The question was which of 11 films that contain iron has a net spin moment per atom of 2.27 μB, within 0.07 μB. The net spin moment per atom was calculated with revPBE in SIESTA 5.4.2, for one candidate at a time. The calculations were done on structures that had previously been relaxed with PBE.

Earlier calculations have already provided the density of states near the Fermi level of every candidate. These values are listed here:

```
candidate         crystal structure                     film  DOS within 0.2 eV of the Fermi level (states/eV per atom)
Fe7Ru2C3(100)                     –   8 Å, Ru at the surface                                                        0.9
FeCo(010)                      Cmme                    8.1 Å                                                        1.0
FeNi3(111)                        –  10 Å, Ni at the surface                                                        0.8
Fe2CoNi(110)                 P4/mmm                    4.1 Å                                                        0.7
Fe3Sn2Sb4(010)                    –  10 Å, Sn at the surface                                                        0.9
Fe5Co6Ni9(111)                    –  10 Å, Co at the surface                                                        0.9
Fe5Ni9Pt6(111)                    –  10 Å, Pt at the surface                                                        0.7
FePd(11-20)                    R-3m                    9.5 Å                                                        0.9
Fe3Sb4P2(010)                     –   10 Å, P at the surface                                                        0.6
HfFe2Ni2As2(001)                  –   8 Å, Fe at the surface                                                        0.9
Fe4Ni(001)                   I4/mmm                   14.2 Å                                                        1.0
```

For films that contain iron, a higher density of states near the Fermi level has been found in earlier results to go mostly with a larger net spin moment per atom. The choice was guided by this.

A value of 1.35 μB was obtained for Fe7Ru2C3(100), the first candidate. Too low, so the search moved to a higher density of states near the Fermi level, choosing FeCo(010) at 1.0 states/eV per atom. It gave 2.25 μB. The target of 2.27 μB is met within the tolerance, so this crystal is the one that was sought.